For HfTaNb2N4 (Pmm2), we search for the biaxial strain in the (001) plane that yields a mean nearest-neighbour distance of 2.212 Å within 0.001 Å, running PET-OMat-S calculations in UPET. We restrict the runs to -1.5, -1, -0.5 and 0 %, and no intermediate settings are computed.

The first run, at 0 %, gives 2.218 Å. The value so far is too high. Since stretching a crystal usually moves its atoms apart, the search moves to −0.5 %, which gives 2.214 Å. Still short of the target after a step in the right direction, the search proceeds to −1 % and finds 2.209 Å. The search ends without a match. Settings −1 % and −0.5 % bracket the target of 2.212 Å, yet both miss it by more than the tolerance. The nearer result belongs to −0.5 %, at 2.214 Å, and a straight line through the two results crosses the target at about −0.70 %.